We look among 10 films with (100) faces for one with an electron affinity of 3.98 eV, within 0.05 eV. The electron affinity is calculated with HSE06@PBE in GPAW 26.7.0, one candidate after another. The atomic positions and cell shapes had already been relaxed with PBE before the present calculations. We begin from the band gap of the candidates, taken from earlier calculations and given in the table that follows.

```
candidate,crystal structure,film,band gap (eV)
Si5Ge(100),I-4m2,"5.9 Å, H-capped",2.20
SiO2(100),rutile,14.8 Å,6.52
In3SbAsP(100),–,"9 Å, As at the surface",1.06
Al2SeS(100),Pmn2_1,9.4 Å,1.73
Sr2ZrSnO6(100),I4/m,5.8 Å,4.53
MgSiO3(100),C2/m,12.6 Å,6.32
Pb5SeS4(100),C2/m,12.3 Å,1.55
MgF2(100),rutile,7.0 Å,8.57
In5AsP4(100),Imm2,6.4 Å,1.22
ZnO(100),P4_2/mnm,5.6 Å,3.15
```

The search is guided by a trend seen in earlier results for films with (100) faces, namely that those with a larger band gap mostly have a smaller electron affinity.

For ZnO(100), the first candidate, the calculation yields 3.85 eV. Too low. Following the rule of thumb, we move to a smaller band gap and calculate Si5Ge(100) (2.20 eV), which gives 3.01 eV. Contrary to the rule of thumb, Si5Ge(100) takes us further from the target. The band gap evidently does not decide the matter alone, and we continue. To raise the value, the next candidate is In3SbAsP(100), with a smaller band gap, namely 1.06 eV. Its result is 3.95 eV. This value lies within the tolerance of the target, so this crystal is the one we were looking for.